Which of 9 crystals that contain tantalum reaches a volume per atom of 9.128 Å³, within 0.200 Å³? We compute candidates one by one using PET-OMat-S in UPET. For guidance we list the known mean atomic mass of each candidate:

```
candidate     structure  mean atomic mass (u)
TaHO3              R-3c                  46.0
Ta2WMoSi8          Cmm2                  72.2
Zr2HfTaNb2N6       P3m1                  67.6
TaN              I4_1md                  97.5
ZrHfTa2Si4           Pm                  93.0
Ta2WB6             R-3m                  67.8
TiTa2W2C5          Imm2                  83.8
TiTaN2             Imm2                  64.2
Ta3NbN4            C2/c                  86.5
```

For crystals that contain tantalum, earlier results link a higher mean atomic mass to a larger volume per atom in most cases. That guides which candidate comes next.

The calculation for TaN, our first pick, gives 10.958 Å³. We need a lower value and turn to TiTa2W2C5, with a lower mean atomic mass of 83.8 u. It returns 10.742 Å³. Since the value is too high, we try Ta2WMoSi8, which has a lower mean atomic mass (72.2 u). Result: 14.188 Å³. Ta2WMoSi8 goes the wrong way despite its mean atomic mass. The mean atomic mass alone does not decide the outcome, and the search goes on. Since the value is too high, we try TaHO3, which has a lower mean atomic mass (46.0 u). Result: 9.116 Å³. This is the crystal we want, and the search ends.